The aim is to find, among 10 crystals that contain hafnium, a crystal whose formation energy is −0.90 eV/atom within 0.10 eV/atom. We use PBE in Quantum ESPRESSO and calculate one candidate at a time. Each candidate's mean atomic mass is available in advance, as listed below.

| candidate | mean atomic mass (u) |
|---|---|
| HfAl2PbO6 (P-3m1) | 53.6 |
| Zr3Hf2O10 (R-3m) | 52.7 |
| Sr2HfO4 (Pbam) | 59.7 |
| HfTa4NbC2N4 (P3m1) | 89.6 |
| HfPb4O6 (R-3c) | 100.3 |
| ZrHfPt6B (P4mm) | 161.2 |
| Sr2HfSnO6 (P4/m) | 56.8 |
| Zr3HfC3N (Amm2) | 62.8 |
| BaSrHf2O6 (Fm-3m) | 67.8 |
| ZrHf4N5 (Immm) | 87.5 |

The choice is guided by a trend seen in earlier results for crystals that contain hafnium: a higher mean atomic mass mostly means a higher formation energy. First we calculate Sr2HfO4 and obtain −3.16 eV/atom. This is too low, so we go to a crystal with a higher mean atomic mass: ZrHfPt6B, whose mean atomic mass is 161.2 u. It gives −0.87 eV/atom. So this is the crystal that matches the target of −0.90 eV/atom, and the search ends.